Calculations with r2SCAN in VASP are used to track down the strain along [010] under uniaxial stress at which the mean nearest-neighbour distance of BaSrHfSnO6 (Pmmm) comes to 2.211 Å, allowing a margin of 0.001 Å. Runs are available at -1.6, -0.8, 0, +0.8 and +1.6 % and at no other settings.

The search begins at +1.6 %, where the result is 2.229 Å. It is known that stretching a crystal usually moves its atoms apart. Since the value found so far is too high, the search shifts accordingly to 0 %, where the result is 2.225 Å. That moved in the right direction without quite getting there, and a run further on at −1.6 % gives 2.211 Å. That is within the tolerance, so the search ends there, after three runs.